The aim is to find, among 9 elemental crystals, one with a bulk modulus of 170.7 GPa, within 6.0 GPa. Candidates are calculated one at a time with MEAM in LAMMPS.

The table below lists the mean nearest-neighbour distance of each candidate, taken from earlier calculations.

| candidate | structure | mean nearest-neighbour distance (Å) |
|---|---|---|
| Ni | hcp | 2.4844 |
| Li | hcp | 3.1079 |
| Pd | hcp | 2.7405 |
| C | diamond | 1.5400 |
| Mg | bcc | 3.0954 |
| Cu | fcc | 2.5550 |
| Zr | hcp | 3.1696 |
| Ni | fcc | 2.4900 |
| Nb | bcc | 2.8600 |

Guiding the choice here is a trend from earlier results for elemental crystals, in which a larger mean nearest-neighbour distance mostly comes with a lower bulk modulus. First, Pd is calculated, giving 194.6 GPa. Since the result is too high, Nb is chosen for its larger mean nearest-neighbour distance (2.8600 Å). It gives 173.1 GPa. The search is complete, since this crystal's result is within the tolerance.